# A wanted change in volume per atom and where to find it among point defects in crystals that contain selenium

Using r2SCAN+D3(BJ) in VASP, we calculate the change in volume per atom of 15 point defects in crystals that contain selenium one at a time until we find one that reaches −5.4 % within 0.1 %. Before starting, we list the distance to the site's neighbours of each candidate, which is known from earlier calculations.

| candidate | crystal structure | defect | mean distance to neighbours (Å) |
|---|---|---|---|
| TaWTe2Se2 | P3m1 | Bi-doped, cell of 24 atoms | 3.0067 |
| Ga4Se3S | P3m1 | 6.25% Si | 2.3769 |
| GaTlTeSe | R3m | Br-doped, cell of 28 atoms | 2.6954 |
| ZrHfTi2Se8 | P3m1 | 12.5% P | 2.4732 |
| Ga4TeSe2S | P3m1 | Hg-doped, cell of 32 atoms | 2.5845 |
| Pt2SnSe6 | P-3m1 | 25% In | 2.7208 |
| TiSe2 | CdI2 type | Sn-doped, cell of 27 atoms | 2.6715 |
| Se | P3_221 | 5.56% P | 2.2730 |
| PtSnSe2S2 | P3m1 | Nb-doped, cell of 24 atoms | 2.5505 |
| SnSeS | P3m1 | 8.33% P | 2.6056 |
| W3MoSe8 | P-6m2 | Te-doped, cell of 36 atoms | 2.7043 |
| Mo2Te3Se | Pm | 8.33% Bi | 2.8423 |
| W2Mo2Se7S | Pm | As-doped, cell of 24 atoms | 2.5082 |
| HfTiSe4 | P-3m1 | 6.25% Cl | 2.6321 |
| TiMoSe2S2 | P3m1 | 25% As | 2.5126 |

Among point defects in crystals that contain selenium, a larger distance to the site's neighbours has mostly gone together with a larger change in volume per atom in earlier results. We use this trend to decide which candidate to try next.

For the first candidate, SnSeS with 8.33% P, the change in volume per atom comes to −0.5 %. As the last result is too high, we pick Ga4Se3S with 6.25% Si, whose distance to the site's neighbours of 2.3769 Å is smaller, and find −0.6 %. Since the result is too high, Se with 5.56% P comes next. Its distance to the site's neighbours of 2.2730 Å is smaller. The calculation gives −5.4 %. Since this is within the tolerance of the target, this crystal is the one we were looking for.